# Screening crystals that contain bismuth for a set effective hole mass

Which of 8 crystals that contain bismuth has an effective hole mass of 1.471 mₑ, within 0.050 mₑ? We calculate the effective hole mass of one candidate at a time with rSCAN in VASP 6.6.1. Before these calculations, PBEsol relaxes the crystal structures.

Earlier calculations already give the band gap of each candidate, listed below.

```
candidate,band gap (eV)
LuV2BiO8 (I-4),2.555
BaLiBi (P-6m2),0.701
ScAl2BiO6 (P-3m1),2.368
AgBiTeSe (R3m),0.737
AgBi2S3Br (P2_1/m),0.916
LiBiO3 (R-3),1.590
AlFeBi2S6 (R3),0.362
ScFe2BiO6 (R3),1.619
```

In earlier results for crystals that contain bismuth, candidates whose band gap is larger mostly have an effective hole mass that is larger. This guides which one the search tries.

We begin with ScAl2BiO6, which gives 1.326 mₑ.

The result falls short. The next candidate, LuV2BiO8, has a larger band gap of 2.555 eV and yields 1.498 mₑ.

This is the crystal the search is after, found after two runs.